This entry looks for a bulk modulus of 49.5 GPa, to within 1.0 GPa, among 13 crystals that contain tellurium, calculating one candidate at a time with PBE+D3(BJ) in GPAW.

From earlier runs, the volume per atom of each candidate is as follows.

| candidate | volume per atom (Å³) |
|---|---|
| GaTe (P6_3mc) | 29.9 |
| HfTe2 (P6_3mc) | 29.0 |
| Ga4TeSe3 (P3m1) | 25.9 |
| HfTe2 (CdI2 type) | 28.4 |
| Al2TeSe (R3m) | 27.4 |
| AlGaTeSe (P3m1) | 27.3 |
| HfSiTe (P4/nmm) | 20.7 |
| BiTe (P-3m1) | 33.5 |
| CdTe (zinc blende) | 34.3 |
| Ni2TeSe (P4mm) | 18.0 |
| GaInTeSe (P-3m1) | 29.4 |
| Mo4Te3Se4S (P3m1) | 20.9 |
| MoTeSe (Pm) | 22.2 |

For crystals that contain tellurium, past results show a larger volume per atom usually together with a lower bulk modulus. Candidates are picked accordingly. The search starts with AlGaTeSe, whose bulk modulus comes out at 29.4 GPa. Below target, so the next pick is Ni2TeSe, whose volume per atom, 18.0 Å³, is smaller. Result: 55.9 GPa. The two most recent results, joined by a straight line, point to a volume per atom of roughly 20.2 Å³. HfSiTe, with 20.7 Å³, is the nearest remaining candidate, and its calculation gave 59.6 GPa. The result for HfSiTe moved away from the target, against the rule of thumb, so volume per atom is not all that counts. The search goes on. With the value too high, MoTeSe comes next for its larger volume per atom of 22.2 Å³, and it gives 49.0 GPa. This is the crystal we were looking for, so the search stops here.